This section searches 10 crystals of space group P2/m that contain platinum for a crystal with a density of states near the Fermi level of 0.78 states/eV per atom, to within 0.02 states/eV per atom. Each candidate in turn is calculated in VASP with r2SCAN. Each candidate has a mean nearest-neighbour distance known from earlier calculations. These values appear in the following table.

| candidate | mean nearest-neighbour distance (Å) |
|---|---|
| Co4NiCu2Pt | 2.4891 |
| ZrPtAs2Cl2 | 2.4877 |
| CoNiPdPt | 2.6014 |
| Nb2NiPt | 2.6659 |
| ZrPtP2Cl2 | 2.3855 |
| Cu5Pt | 2.5187 |
| FeNiPdPt | 2.6190 |
| Cu2PdPtO4 | 1.9566 |
| HfPtP2Cl2 | 2.3740 |
| MnNiPdPt | 2.6583 |

For crystals of space group P2/m that contain platinum, earlier results link a larger mean nearest-neighbour distance to a higher density of states near the Fermi level in most cases. The choice of the next candidate follows this rule.

1. Calculated first, ZrPtP2Cl2 has a density of states near the Fermi level of 0.25 states/eV per atom.
2. Being too low, the value points to a larger mean nearest-neighbour distance. Accordingly, Nb2NiPt (2.6659 Å) is calculated next, giving 0.94 states/eV per atom.
3. According to a straight line through the two most recent results, the target corresponds to a mean nearest-neighbour distance of about 2.6009 Å. Of the crystals not yet calculated, CoNiPdPt, with 2.6014 Å, lies nearest, and it gives 0.79 states/eV per atom.

Since this falls within the tolerance, the search is complete and this crystal is the answer.